The goal is a density of 5.25 g/cm³, within 0.01 g/cm³, for MgGa2O4 (spinel), and the setting we vary is the biaxial strain in the (001) plane. All runs use PET-OMAD-S in UPET. Only the settings -2, -1, 0, +1 and +2 % are available for runs, so the search is limited to these.

Starting from 0 %, the result is 5.17 g/cm³. Our current value is too low. Physics points the way here: stretching a crystal usually lowers its density. Following that, we moved to −2 % and obtained 5.25 g/cm³. This meets the tolerance, and the search is finished.